NbSi5Ge3C3 (P3m1): density against biaxial strain in the (0001) plane

Task: find the biaxial strain in the (0001) plane at which NbSi5Ge3C3 (P3m1) has a density of 4.207 g/cm³, within 0.010 g/cm³. The runs use PBE in GPAW. Runs are possible only at 0, +1.2, +2.4 and +3.6 %.

First run: +1.2 %. Result: 4.139 g/cm³. At this point the value is too low. The next setting follows from a known fact: stretching a crystal usually lowers its density. So we take 0 %. This gives 4.202 g/cm³. The value lies within the tolerance, so we stop.